## Finding a crystal with a wanted effective hole mass among crystals that contain yttrium

Which of 12 crystals that contain yttrium has an effective hole mass of 1.04 mₑ, within 0.06 mₑ? The effective hole mass is calculated with PBEsol in GPAW 26.7.0, one candidate at a time. The table lists the band gap for each candidate, taken from earlier calculations.

\begin{tabular}{lrr}
\hline
candidate & structure & band gap (eV) \\
\hline
Na2LiY3S6 & C2/m & 2.1 \\
YNiSb & half-Heusler & 0.3 \\
YScAl2N4 & Fmmm & 0.7 \\
Y2TaNbO8 & P-1 & 3.5 \\
YBO3 & cubic perovskite & 3.0 \\
LaYAl2O6 & I-42m & 3.6 \\
YAlSe3 & R32 & 1.0 \\
YIn2BiO6 & P-3m1 & 1.2 \\
YCuS2 & R-3m & 1.7 \\
YTaSi2O8 & I-4m2 & 3.4 \\
LuY3Pt4Sb4 & P-43m & 0.3 \\
YSc2InN4 & P2/m & 0.7 \\
\hline
\end{tabular}

Among crystals that contain yttrium, a larger band gap mostly goes with a larger effective hole mass, according to earlier results. The choice of candidate follows this.

YNiSb comes first. Its effective hole mass is 0.26 mₑ. Since the value is too low, Na2LiY3S6 follows, with its larger band gap of 2.1 eV. The result is 0.67 mₑ. Too low, so the search moves to a larger band gap. YBO3, at 3.0 eV, gives 0.70 mₑ. That is too low, so a crystal with a larger band gap comes next: LaYAl2O6, with 3.6 eV. It gives 1.06 mₑ. It is therefore the crystal that was sought, and no further candidates need checking.